### Finding the strain along [111] under uniaxial stress that gives BP (zinc blende) a target minimum direct gap

Question: at which strain along [111] under uniaxial stress does the minimum direct gap of BP (zinc blende) come to 2.86 eV, within 0.03 eV? I answer it with GFN1-xTB calculations in tblite 0.8.0. I have no settings other than -4.5, -3, -1.5 and 0 % to work with.

The first run, at -1.5 %, gives 3.06 eV. Too high. One run does not show which way to go, so I try -3 %. It gives 2.87 eV. This result is within the tolerance, so no further runs are needed.